The task is to find the share of Pb replaced by Cd at which Pb (fcc) has a density of 9.6 g/cm³, to within 0.1 g/cm³, using calculations with MACE-MPA-0 in MACE. You are limited to the settings 0, 25, 50, 75 and 100 %, and no runs can be made at values in between.

At 75 %, where we start, the calculation gives 8.8 g/cm³. That is below the target, but one point is not enough to know in which direction to move. A second run at 100 % gives 8.2 g/cm³. Fitting a straight line through the last two runs, we expect the target at about 42 %, so the next run is at 50 %, the nearest possible setting. It gives 9.6 g/cm³. This lies within the tolerance of the target, so the search ends here.